Screening of crystals that contain gallium for a target formation energy

Using VASP and PBEsol, the formation energy of 11 crystals that contain gallium is calculated one candidate at a time until a value of -0.254 eV/atom within 0.040 eV/atom is found.

Values of mean nearest-neighbour distance from earlier calculations are available for all candidates. They are given below.

```
candidate    structure  mean nearest-neighbour distance (Å)
AlGa3SbPN2          Pm                               2.0672
GaPb              C2/m                               2.9630
Al2GaN3           P3m1                               1.9044
Ga2NiAu           P3m1                               2.5506
GaB2SbN2            Cm                               1.6809
Ga2Cu4O7      P6_3/mmc                               1.9273
Li2AlGa2As        P3m1                               2.6308
Mn2GaInNi4        R-3m                               2.4475
Ga5InSb6            R3                               2.6588
Al3Ga2InAs6         Cm                               2.4639
AlGaBiSb          P3m1                               2.6897
```

Earlier results for crystals that contain gallium show that those with a larger mean nearest-neighbour distance mostly have a higher formation energy. For crystals that contain gallium, this is used to guide the choice.

For AlGaBiSb, the first candidate, a formation energy of 0.009 eV/atom is obtained. As the last value lies above the target, Mn2GaInNi4, with a smaller mean nearest-neighbour distance of 2.4475 Å, follows. It yields -0.182 eV/atom. A smaller mean nearest-neighbour distance is sought because the last value is too high. The candidate AlGa3SbPN2 (2.0672 Å) is taken and gives -0.253 eV/atom. This is the crystal that was looked for. The search is concluded after three runs.